## Adjusting the biaxial strain in the (001) plane until Al4Bi2O9 (Pbam) has the required volume per atom

I looked for the biaxial strain in the (001) plane at which the volume per atom of Al4Bi2O9 (Pbam) hits 11.55 Å³ (tolerance 0.02 Å³), using PBEsol in VASP. Runs are only available at -2.25, -1.5, -0.75 and 0 %.

First run at 0 %, result 11.93 Å³.

The value is too high, and since stretching a crystal usually gives it more volume, the next run uses -1.5 %. It gives 11.68 Å³.

A linear estimate from the last two runs points to about -2.28 %, so I ran the nearest setting, -2.25 %: 11.55 Å³.

That meets the target of 11.55 Å³ within the tolerance, so no further runs are needed.